# Finding a set estimated Vickers hardness among crystals of space group P3m1 that contain antimony

Aim: find which of 10 crystals of space group P3m1 that contain antimony has an estimated Vickers hardness of 4.3 GPa, within 0.1 GPa. The estimated Vickers hardness is calculated with r2SCAN in VASP, one candidate at a time. Known values of formation energy from earlier calculations are given in the table for each candidate.

| candidate | formation energy (eV/atom) |
|---|---|
| InAlSb2 | -0.227 |
| In3SbP2 | -0.272 |
| AlInSbAs | -0.311 |
| Al3SbP2 | -0.500 |
| Al3SbAsP | -0.478 |
| AlInSbP | -0.335 |
| Al2SbAs | -0.391 |
| Ga3SbP2 | -0.343 |
| In6SbAs5 | -0.351 |
| Al2InSb3 | -0.238 |

Among crystals of space group P3m1 that contain antimony, a higher formation energy mostly goes with a lower estimated Vickers hardness, according to earlier results. We use this to choose the next candidate.

Run 1 is for AlInSbP. It gives 4.9 GPa.

The result is too high. Next is a crystal with a higher formation energy: In3SbP2, with -0.272 eV/atom. It gives 4.3 GPa.

The result is within the tolerance. This crystal is the answer. The search took two runs.